Target: volume per atom of 12.9 Å³ ± 1.0 Å³ among 12 crystals that contain iodine. Candidates are calculated one by one with PET-OMat-S in UPET.

Candidates with their known mean atomic mass:

```
candidate   structure  mean atomic mass (u)
Ni8PI             P-4                    63
CsSnI2Cl       P4/mmm                   108
Li2AlInI6       Fm-3m                    92
K2LiSbI6        Fm-3m                    97
Li2LuInI6       Fm-3m                   107
CsTlICl          P4mm                   125
Mg2CdPI2Cl     P4/mmm                    69
CsRbPdIBr5       Imm2                    95
CsGeI2Br         Pmm2                   108
Cs2Ag2IBr5       Fmm2                   101
CoNiPI           P3m1                    69
AuTeI          P2_1/c                   150
```

In earlier results for crystals that contain iodine, mean atomic mass and volume per atom mostly rise together: a higher mean atomic mass goes with a larger volume per atom. The next candidate is chosen on that basis.

1. Starting with CsGeI2Br: 40.8 Å³.
2. Too high, so a crystal with a lower mean atomic mass is next: Ni8PI (mean atomic mass 63 u). It gives 12.5 Å³.

This crystal meets the target within the tolerance. The search stops here.